# Reaching a wanted density in In6Se7 (P2_1/m): a scan of the biaxial strain in the (001) plane

The question here is which biaxial strain in the (001) plane brings the density of In6Se7 (P2_1/m) to 6.25 g/cm³ within 0.01 g/cm³. It is answered with PET-OMAD-S calculations in UPET 0.3.1. At settings other than 0, +0.8, +1.6 and +2.4 %, no runs could be done.

A first run at +0.8 % results in 6.22 g/cm³.

Up to this point the value was too low. It is known that stretching a crystal usually lowers its density, so the search moved to 0 % and obtained 6.27 g/cm³. No available setting meets the target. The results for 0 % and +0.8 % enclose 6.25 g/cm³, yet both lie outside the tolerance. Of these, 0 % comes closest with 6.27 g/cm³. Interpolating in a straight line gives about +0.32 % for the setting that would match.